This study identifies, by calculation, the biaxial strain in the (001) plane required for the maximum zone-centre phonon frequency without LO shift of Mg2ZnCdO4 (Pm) to equal 569 cm⁻¹ within 2 cm⁻¹. All runs use PBEsol as implemented in VASP 6.6.1. The settings considered here are limited to -0.8, 0, +0.8 and +1.6 %.

A first run is performed at 0 % and gives 583 cm⁻¹. The value so far is above the target. To establish the direction of change, a second run is made at -0.8 %, returning 592 cm⁻¹. A linear estimate from the two latest runs gives approximately +1.24 %. Running at the nearest available setting, +1.6 %, yields 565 cm⁻¹. The runs at 0 % and +1.6 % lie on either side of the target, so +0.8 % is tried next and yields 574 cm⁻¹. Neither of the neighbouring settings +0.8 % and +1.6 % reproduces 569 cm⁻¹ within the tolerance, although their results lie on either side of it. The closest value, 565 cm⁻¹, is that of +1.6 %. A linear estimate between the two places the target at about +1.24 %.